# Maximum zone-centre phonon frequency without LO shift of CdTe (wurtzite) as a function of pressure

Problem: find the pressure for which the maximum zone-centre phonon frequency without LO shift of CdTe (wurtzite) equals 144.81 cm⁻¹ within a tolerance of 0.50 cm⁻¹. Calculations use PBE in Quantum ESPRESSO 7.5. Consider only 0, 0.5, 1 and 1.5 GPa, since runs at any other setting are not possible here.

A first calculation at 1 GPa gives 141.64 cm⁻¹. Too low. To learn which way to move, a second run follows at 0.5 GPa, giving 138.26 cm⁻¹. Drawing a straight line through the last two results puts the target near 1.47 GPa. The closest setting available is 1.5 GPa. It gives 144.49 cm⁻¹. The value is accepted. In total, three runs were made.